At which pressure does the density of Na3CuI4 (R-3m) reach 4.60 g/cm³ within 0.02 g/cm³? Determined by calculations with PBE in the unnamed plane-wave code. Runs are possible only at 0, 0.5, 1, 1.5 and 2 GPa.

At 0 GPa: 4.22 g/cm³. It is known that pressure raises the density. With the value too low, this favours 0.5 GPa, which gives 4.33 g/cm³. By a straight line through the last two runs, the target lies at about 1.73 GPa. Run at 1.5 GPa, the nearest available: 4.51 g/cm³. A straight line through the last two results points to about 2.00 GPa. The nearest setting, 2 GPa, gives 4.59 g/cm³. The search is complete after four runs, as this result lies within tolerance.